### Finding the pressure that gives MgCdC12 (P6/mmm) its wanted lattice parameter a

The aim is to find the pressure at which MgCdC12 (P6/mmm) attains a lattice parameter a of 4.243 Å, to within 0.004 Å. Calculations with PBEsol in GPAW provide the answer. Only the settings 0, 5, 10, 15 and 20 GPa enter the calculations, so the answer must come from among them.

A first run at 0 GPa returns 4.311 Å. The current result is too high, and pressure usually shortens the lattice parameters. The next run therefore uses 10 GPa and yields 4.268 Å. From the last two runs, a linear estimate gives about 15.8 GPa. The nearest setting we can use is 15 GPa, which yields 4.253 Å. A linear estimate places the target at about 18.3 GPa. Taking the nearest available setting, 20 GPa, we obtain 4.241 Å. With this result inside the tolerance, the search concludes.

The table below lists every run described above, in the order in which it was made.

<table>
<tr><th>pressure (GPa)</th><th>a (Å)</th></tr>
<tr><td>0</td><td>4.311</td></tr>
<tr><td>10</td><td>4.268</td></tr>
<tr><td>15</td><td>4.253</td></tr>
<tr><td>20</td><td>4.241</td></tr>
</table>